## Crystals of space group I4/mmm: selection by mean nearest-neighbour distance

The question addressed was which of 11 crystals of space group I4/mmm would have a mean nearest-neighbour distance of 3.026 Å with a tolerance of 0.040 Å. Calculations with PBE in the unnamed code were performed on one candidate at a time.

The following table gives the mean atomic mass of each candidate, which was known before the search began.

| candidate | mean atomic mass (u) |
|---|---|
| Ba2MnMoO6 | 52 |
| Nb2S5 | 49 |
| Rb2NiO2 | 52 |
| SrLi2Ta2Te7 | 113 |
| LaB2 | 54 |
| Al6CuPt2 | 68 |
| In4Cu | 105 |
| ZnPb3 | 172 |
| CeCu2Ge2 | 82 |
| LaMnBiAs | 119 |
| K3Na2Br5 | 56 |

For crystals of space group I4/mmm, previous results indicated that the mean atomic mass and the mean nearest-neighbour distance mostly rose together, those with a higher mean atomic mass having a larger mean nearest-neighbour distance. This informed the selection.

The search began with Nb2S5, which gave a mean nearest-neighbour distance of 2.336 Å. As the value fell short of the target, the next candidate was In4Cu, whose mean atomic mass was higher at 105 u. The result was 3.045 Å. The search concluded with In4Cu, whose value of 3.045 Å met the target.